Which of 8 crystals that contain cobalt has a formation energy of -2.80 eV/atom, within 0.02 eV/atom? Each candidate is calculated in turn. The calculations use PBEsol in SIESTA 5.4.2. The table below gives the known mean atomic mass of each candidate.

```
candidate	structure	mean atomic mass (u)
Ca6Ti2CoNiO12	R32	29
Co3Pd2	C2/m	78
Co3PdRuSi10	Imm2	44
Co2SiGe	Pmc2_1	55
Al4GaCo5	P4/mmm	47
MnCoNi3Pt3	P4mm	109
FeCo3Pd2	P3m1	74
FeCo	WC type	57
```

Among crystals that contain cobalt, a higher mean atomic mass mostly goes with a higher formation energy. Earlier results show this. The choice of candidate follows from it.

1. The search starts with FeCo. The result is 0.10 eV/atom.
2. The result is above the target. So a crystal with a lower mean atomic mass comes next: Ca6Ti2CoNiO12, at 29 u. It yields -2.80 eV/atom.

It matches the target of -2.80 eV/atom. The search stops after two runs.